Using r2SCAN in VASP 6.6.1, we look for the strain along [11-20] under uniaxial stress at which the band gap of Sc4ZnAs4S (R3m) equals 1.465 eV to within 0.007 eV. For this question the available settings are -1.5, -1, -0.5 and 0 %. Intermediate values cannot be run.

At 0 %, the first calculation gives 1.559 eV. Because the first run already sat at the end of the range and came out too high, every remaining setting lies on one side of it. We therefore continued with -1 % and obtained 1.462 eV. With this result inside the tolerance, the search is complete. It took two runs in total. For reference, interpolating between runs gives about -0.969 % as the setting for exactly 1.465 eV.